### The density of crystals that contain iron and a search for a chosen value

Here we search 13 crystals that contain iron for one whose density comes to 5.21 g/cm³ within 0.20 g/cm³. Calculations with r2SCAN in VASP 6.6.1 are run for one candidate at a time.

The table below gives the known mean atomic mass of each candidate.

| candidate | structure | mean atomic mass (u) |
|---|---|---|
| Mn3Fe3Sb2P | P-6 | 67.4 |
| Fe3NiPdPt | P4mm | 88.0 |
| Fe6NiPt | P-6m2 | 73.6 |
| Fe2PtSn | F-43m | 106.4 |
| VFeO3 | R3c | 31.0 |
| FeNiCu5Pt | Amm2 | 78.4 |
| FeCoNi2B4 | Pm | 34.4 |
| BaFe2SnO6 | P4/mmm | 46.4 |
| FeRuBi2O6 | Cm | 67.1 |
| V2CrFe | Heusler | 52.4 |
| Nb2FeCo3 | P6_3/mmc | 69.7 |
| Mn2FeNiO6 | R3 | 32.0 |
| Sr2FeBiO6 | Fm-3m | 53.6 |

A useful guide here comes from earlier results for crystals that contain iron. In these, a higher mean atomic mass is mostly found together with a higher density, and we chose candidates accordingly. The first candidate is Fe3NiPdPt, and its density comes out as 11.05 g/cm³. That lies above the target, so we move to VFeO3, which has a lower mean atomic mass of 31.0 u. The calculation gives 5.14 g/cm³. With this result the crystal meets the requirement, and the search stops.